# Setting pressure so that CdTe (zinc blende) has the wanted mean nearest-neighbour distance

This search concerns CdTe (zinc blende): which pressure gives a mean nearest-neighbour distance of 2.736 Å, within 0.004 Å? Each run is a PBEsol calculation in VASP. The settings available for the runs are 0, 1, 2 and 4 GPa, and no others.

Run one is at 0 GPa. It gives 2.812 Å. The value so far is too high. Since pressure usually brings the atoms closer together, we move to 1 GPa, which gives 2.790 Å. A straight line through the last two runs reaches the target at about 3.5 GPa. The nearest available setting is 4 GPa, which gives 2.738 Å. That is within the tolerance, and the search ends after three runs.